For Ba2ZrTiO6 (P4/mmm), the strain along [001] under uniaxial stress is varied until the density reaches 6.070 g/cm³ within 0.005 g/cm³. Each run is an r2SCAN calculation in VASP. The data set covers 0, +1, +2 and +3 % and no intermediate settings.

Starting at 0 % gives a value of 6.103 g/cm³. The value so far is too high. Since stretching a crystal usually lowers its density, the next run uses +2 %, which gives 6.037 g/cm³. A linear estimate from the previous two runs gives about +1.0 %. Next comes +1 %, the nearest available setting, with 6.071 g/cm³. The run at +1 % meets the target with 6.071 g/cm³. In total, three runs were needed.

For reference, the runs described above appear in the following table in the sequence in which they were performed.

| strain (%) | density (g/cm³) |
|---|---|
| 0 | 6.103 |
| 2 | 6.037 |
| 1 | 6.071 |